Which biaxial strain in the plane normal to [001] gives SnO (P4/nmm) a volume per atom of 16.84 Å³ within 0.03 Å³? Calculations with PBE+D3(BJ) in the unnamed code answer this. The accessible settings are limited to -3, -2.4, -1.8, -1.2, -0.6 and 0 %.

Starting from 0 % gives 17.52 Å³. The search moves to -0.6 %, because the value is too high and stretching a crystal usually gives it more volume. The result there is 17.38 Å³. A linear estimate from the last two points gives about -2.91 %. The closest setting available, -3 %, gives 16.74 Å³. A straight line through the last two results puts the target near -2.62 %. We run the nearest available setting, -2.4 %, and get 16.91 Å³. The search ends without a match. The results at -3 % and -2.4 %, which are neighbours among the available settings, bracket 16.84 Å³, yet both fall outside the tolerance. -2.4 % comes closest, at 16.91 Å³. Linear interpolation puts the target near -2.65 %.